Search among crystals that contain lead for a given minimum direct gap

This entry records a search among 14 crystals that contain lead for one with a minimum direct gap of 1.012 eV, to within 0.100 eV. Candidates are calculated one after another using LDA in Elk. The crystal structures were relaxed beforehand with PBE. The mean atomic mass is already known for every candidate and is listed below.

```
candidate         structure  mean atomic mass (u)
CsPbF3     cubic perovskite                  79.4
Sc2HfPbO6            P4/mmm                  57.2
ZrTiPb2O6            P4/mmm                  64.9
PbTiO3     cubic perovskite                  60.6
CdPbSe2                R-3m                 119.4
HfPbO3     cubic perovskite                  86.7
PbTiO3                 P4mm                  60.6
CdPbS2                 R-3m                  95.9
PbSe              rock salt                 143.1
PbTe              rock salt                 167.4
HfTiPb2O6            P4/mmm                  73.7
SnPbO3     cubic perovskite                  74.8
PbS               rock salt                 119.6
PbF2               fluorite                  81.7
```

Previous results for crystals that contain lead point to an opposing tendency, namely that a higher mean atomic mass mostly accompanies a smaller minimum direct gap. This informs the choice.

The first calculation, for SnPbO3, yielded 1.829 eV.

As the value is too high, the search moved to a higher mean atomic mass, choosing CdPbS2 (95.9 u). The calculation gave 0.977 eV.

The result matches the target of 1.012 eV, so this is the crystal that was looked for. The search took two runs.